**In5Cu6Ag (P3m1): finding the pressure that gives a chosen volume per atom**

I looked for the pressure at which In5Cu6Ag (P3m1) has a volume per atom of 15.924 Å³, allowing 0.070 Å³ either way, and used PBEsol in VASP for every run. The settings are limited to 0, 2, 4 and 8 GPa, so any run has to use one of them.

At 0 GPa, the first run gave 17.256 Å³. The current value is too high. Pressure lowers the volume per atom, so I chose 4 GPa as the next setting. It gave 16.474 Å³. A linear estimate from the last two runs points to about 6.8 GPa. I used 8 GPa, the closest available setting, and it gave 15.883 Å³. This run meets the target. The answer is 8 GPa, with 15.883 Å³, found in three runs.